The question is which strain along [010] under uniaxial stress gives BiSbO4 (Cmmm) an electronic permittivity of 6.44, within 0.01. Runs at several settings with PBE in VASP answer it. For reference, the available settings are 0, +0.8, +1.6 and +2.4 %, and no others.

We begin at +1.6 %, which gives 6.38.

Since the result is too low and the direction is not yet known, the next run is at +0.8 %. It yields 6.41.

From the last two runs, a linear estimate gives roughly 0.00 %. The next run is at 0 %, the nearest available setting, with a result of 6.44.

That is close enough to the target of 6.44, and the search stops here.